We look for the biaxial strain in the (010) plane that brings the in-plane stress of Bi2Sb2Te3S3 (Cm) to -0.655 GPa, within 0.100 GPa, using MACE-MPA-0+D3(BJ) calculations in MACE. The accessible settings are limited to -2, -1, +1 and +2 %.

The first run, at -2 %, gives -1.291 GPa. So far the value is too low, and more stretching needs more tensile stress. Hence the next run uses +1 %. Result: 0.518 GPa. Drawing a straight line through the last two results puts the target near -0.9 %. The run at -1 %, the nearest setting, gives -0.606 GPa. That is within the tolerance. The search stops here, after three runs.